The question was at which biaxial strain in the (001) plane the density of FeHSe2 (Pnnm) reached 6.34 g/cm³, within 0.01 g/cm³. We answered it with PBEsol calculations in VASP. The answer had to come from runs at 0, +0.8, +1.6 and +2.4 %. Those were the only settings allowed.

First we tried 0 %. That gave 6.55 g/cm³. So far the result was too high. It is known that stretching a crystal usually lowers its density. That pointed to +1.6 % as the next setting. The run gave 6.41 g/cm³. A straight line through the last two runs reached the target at about +2.40 %. The nearest available setting was +2.4 %. It gave 6.35 g/cm³. The target was 6.34 g/cm³, and this result fell within the tolerance. The search ended.

The table below lists all runs in the order they were made.

| strain (%) | density (g/cm³) |
|---|---|
| 0 | 6.55 |
| 1.6 | 6.41 |
| 2.4 | 6.35 |